## Target density of Tl3SbS4 (I-43m): search over share of Tl replaced by In

Which share of Tl replaced by In gives Tl3SbS4 (I-43m) a density of 4.21 g/cm³, within 0.08 g/cm³? This is determined with PBE in VASP. The settings open to calculation are 0, 33.3, 66.7 and 100 %, and no others.

At 66.7 % the result is 4.77 g/cm³. This is too high, and one run does not show which way to go. A second run at 0 % gives 5.84 g/cm³.

The last step went the wrong way. On the other side, 100 % gives 4.21 g/cm³. The result is within the tolerance, and the search stops.